The formation energy of 10 crystals that contain titanium is not yet known. One with −2.7719 eV/atom, within 0.1000 eV/atom, is wanted. They are calculated one at a time with PBEsol in Quantum ESPRESSO. The mean nearest-neighbour distance of each candidate is known from earlier calculations. The table lists it.

| candidate | structure | mean nearest-neighbour distance (Å) |
|---|---|---|
| Ti2Nb2PdSi3 | Pmmm | 2.606 |
| TiInAg2 | Heusler | 2.832 |
| ZrHfTi2O8 | Pmm2 | 1.979 |
| Sr2TiMnO6 | P4/mmm | 2.056 |
| TiNbSi2 | Immm | 2.566 |
| TiCrN2 | Imma | 2.061 |
| HfTiSiGeO8 | I-4m2 | 1.748 |
| ZrTi2O6 | C2 | 1.820 |
| Ti2VSi4Ge2 | C222 | 2.544 |
| TiTaNbVSe8 | P-1 | 2.505 |

For crystals that contain titanium, earlier results link mean nearest-neighbour distance and formation energy. A larger mean nearest-neighbour distance usually comes with a higher formation energy. The next candidate is chosen on this basis.

The search starts with ZrTi2O6, whose formation energy is −3.0735 eV/atom.

The result lies below the target. Next is ZrHfTi2O8, with a larger mean nearest-neighbour distance of 1.979 Å. It gives −3.2479 eV/atom.

ZrHfTi2O8 moved the result the wrong way despite its mean nearest-neighbour distance. The mean nearest-neighbour distance does not decide everything. The search continues. Next comes TiCrN2, chosen for its larger mean nearest-neighbour distance of 2.061 Å because the last result was too low, and it yields −1.2604 eV/atom.

A straight line through the last two results reaches the target at a mean nearest-neighbour distance near 1.999 Å. The closest candidate still left is Sr2TiMnO6 (2.056 Å), which gives −2.8228 eV/atom.

Its value meets the target of −2.7719 eV/atom. This is the crystal that was looked for.